The search covers 12 crystals that contain scandium. The goal is an elastic constant C11 within 10.00 GPa of 189.00 GPa, computed with PBEsol in the unnamed plane-wave code for one candidate after another.

Each candidate's volume per atom is already available from earlier calculations, as shown here.

| candidate | volume per atom (Å³) |
|---|---|
| YScCO (P6_3mc) | 15.0 |
| Y2Sc5GaN8 (P4/mmm) | 11.8 |
| Sc2InN3 (P-3m1) | 11.6 |
| Sc3Al3Ga2Ir (P-62m) | 17.3 |
| Sc2AlIn2N5 (R-3m) | 11.1 |
| LaSc2S4Br (P4/mmm) | 28.6 |
| Sc5InN6 (P-3m1) | 11.4 |
| Sc2O3 (R-3) | 12.1 |
| KMgScN2 (P-4m2) | 18.9 |
| La3ScO (Pm-3m) | 25.5 |
| Sr2ScNbO6 (P4/mmm) | 13.1 |
| Sc4GaPt3 (R-3m) | 17.6 |

Among crystals that contain scandium, a larger volume per atom has mostly gone with a lower elastic constant C11 in earlier results, and the search uses this.

The first candidate is Sc5InN6, with an elastic constant C11 of 420.16 GPa.

Since the value exceeds the target, we pick La3ScO, with a larger volume per atom of 25.5 Å³. Its result is 100.85 GPa.

The value is too low. Moving to a smaller volume per atom, we take KMgScN2, whose volume per atom is 18.9 Å³, and obtain 126.77 GPa.

This is too low, so the next candidate has a smaller volume per atom: Sc3Al3Ga2Ir, at 17.3 Å³. It gives 191.41 GPa.

This crystal is the one that was looked for, so the search ends after four runs.